The ionisation energy of AlP (wurtzite) is to reach 5.903 eV within 0.003 eV. The thickness of a film with (10-10) faces needed is found by calculations with r2SCAN in GPAW 26.7.0. Only the settings 6.7, 10, 13.4 and 16.7 Å are available for runs.

The first run, at 6.7 Å, gives 5.996 eV.
With the value from the extreme setting too high, the search moves inward to 13.4 Å, which gives 5.908 eV.
Still short of the target after a step the right way. At 16.7 Å, further on, the result is 5.901 eV.
The search is complete after three runs, as this result lies within tolerance.